We want to find, among 15 mercury-doped crystals, a crystal whose change in volume per atom is −0.83 %, allowing 0.07 %. The change in volume per atom is calculated for one candidate after another with PBE+D3(BJ) in GPAW.

Earlier calculations give the distance to the site's neighbours of each candidate, as listed below.

```
candidate    crystal structure                                                                defect  mean distance to neighbours (Å)
GaInTe2                  P-6m2                                            Hg-doped, cell of 32 atoms                             2.82
GaInSeS                  P-6m2                                            Hg-doped, cell of 32 atoms                             2.71
Ga2In2TeSe3               P3m1                                            Hg-doped, cell of 32 atoms                             2.66
Ga2Tl2TeSe3               P3m1                                            Hg-doped, cell of 32 atoms                             2.68
Ga4SeS3                     Cm                                            Hg-doped, cell of 32 atoms                             2.61
Ga3InSe4                P2_1/m                                            Hg-doped, cell of 32 atoms                             2.64
AlGa5As6                  P3m1                                            Hg-doped, cell of 36 atoms                             2.60
Ga2In2SeS3                P3m1  Hg-doped, +1.5% biaxial strain in the (0001) plane, cell of 32 atoms                             2.71
Ga2In2Se3S                P3m1                                            Hg-doped, cell of 32 atoms                             2.63
GaInSe2                  P-6m2                                            Hg-doped, cell of 32 atoms                             2.70
VSbS4                    P-6m2                                            Hg-doped, cell of 24 atoms                             2.63
GaSe                       R3m                                            Hg-doped, cell of 28 atoms                             2.66
Ga2SeS                   P-6m2                                            Hg-doped, cell of 32 atoms                             2.63
Ga4Se3S                   P3m1                                            Hg-doped, cell of 48 atoms                             2.58
Ga2TeSe                  P-6m2                                            Hg-doped, cell of 32 atoms                             2.75
```

For mercury-doped crystals, earlier results suggest that where the distance to the site's neighbours is larger, the change in volume per atom is mostly smaller. That points us toward the next candidate.

First we calculate Hg-doped Ga2Tl2TeSe3 and obtain −1.22 %. Since the value is too low, we pick a candidate with a smaller distance to the site's neighbours. That is Hg-doped Ga2In2TeSe3, at 2.66 Å, which yields −0.93 %. From a linear estimate based on the last two results, the target lies at a distance to the site's neighbours of about 2.65 Å. The nearest remaining candidate, Hg-doped Ga3InSe4 with 2.64 Å, gives −0.79 %. This crystal satisfies the requirement, and we can stop after three runs.